The aim is to find the biaxial strain in the (010) plane at which ScAlO3 (Pnma) has a volume per atom of 9.63 Å³, to within 0.01 Å³. Runs are made with PET-OMat-S in UPET. The calculations are limited to -1.5, -0.75, 0, +0.75 and +1.5 %, and no other settings are possible.

Starting at 0 %, the value comes out as 9.54 Å³. The value so far is too low. Since stretching a crystal usually gives it more volume, the next setting should lie on the side that corrects this, so the next run uses +1.5 %. It gives 9.70 Å³.

Drawing a straight line through the last two points puts the target near +0.84 %. We run at +0.75 %, the closest setting, and get 9.62 Å³. That is close enough to the target 9.63 Å³, and the search ends after three runs.

For reference, here are the runs described above, listed in the order they were done.

\begin{tabular}{lr}
\hline
strain (\%) & volume per atom (Å³) \\
\hline
0 & 9.54 \\
1.5 & 9.70 \\
0.75 & 9.62 \\
\hline
\end{tabular}